At which biaxial strain in the (110) plane does the minimum direct gap of SrTiO3 (cubic perovskite) reach 2.154 eV, within 0.010 eV? Calculations with PBE in Quantum ESPRESSO 7.5 should answer this. Only a fixed set of settings can be run here: -3.6, -2.4, -1.2 and 0 %.

The first run, at 0 %, gives 2.202 eV.

Too high on the first run, at the edge of the range. Only one direction is left to search. With −1.2 %, the result is 2.148 eV.

Close enough to the target of 2.154 eV. The search ends after two runs.

For exactly 2.154 eV, interpolation between the runs gives roughly −1.07 %.